Finding a target surface energy among films with (11-20) faces

We search 15 films with (11-20) faces for a surface energy of 1.38 J/m² within 0.10 J/m², running PET-OMAD-S in UPET 0.3.1 for one candidate after another.

Previous calculations provide the mean nearest-neighbour distance of every candidate, as listed below.

| candidate | crystal structure | film | mean nearest-neighbour distance (Å) |
|---|---|---|---|
| TiCrC2(11-20) | R-3m | 7.3 Å | 1.9639 |
| InAlN2(11-20) | R3m | 9.9 Å | 1.9207 |
| Si3C(11-20) | R3m | 6.8 Å | 1.9833 |
| Zn4HgTe2Se3(11-20) | R3m | 4.2 Å | 2.4505 |
| AuPtSn2(11-20) | P-3m1 | 8.6 Å | 2.6846 |
| HfMoN2(11-20) | P-6m2 | 7.2 Å | 2.0593 |
| AgInTe2(11-20) | R3m | 4.6 Å | 2.7149 |
| Hg2TeSe(11-20) | P3m1 | 8.8 Å | 2.6457 |
| ZnCdSeS(11-20) | P3m1 | 6.2 Å | 2.3570 |
| AlGaO3(11-20) | R3c | 7.3 Å | 1.8484 |
| TiMoC(11-20) | P3m1 | 4.5 Å | 2.0312 |
| SrCuSb(11-20) | P6_3/mmc | 8.9 Å | 2.7306 |
| TiNbC(11-20) | P3m1 | 6.1 Å | 2.0540 |
| LuYPCl(11-20) | R3m | 5.9 Å | 2.6728 |
| Mg3ZnS4(11-20) | R-3m | 3.6 Å | 2.3933 |

Previous results for films with (11-20) faces show mean nearest-neighbour distance and surface energy moving in opposite directions in most cases, with a larger mean nearest-neighbour distance usually paired with a lower surface energy. This guides the selection.

For TiMoC(11-20), the first candidate, the calculated surface energy is 3.25 J/m². Too high. The next candidate, Hg2TeSe(11-20), has a larger mean nearest-neighbour distance of 2.6457 Å and gives 0.11 J/m². A straight line through the last two results puts the target at a mean nearest-neighbour distance of about 2.3972 Å. Of the remaining candidates, Mg3ZnS4(11-20) comes nearest (2.3933 Å) and gives 0.39 J/m². That is too low, so a crystal with a smaller mean nearest-neighbour distance comes next: HfMoN2(11-20), with a mean nearest-neighbour distance of 2.0593 Å. It gives 1.31 J/m². It is the crystal that was looked for, found after four runs.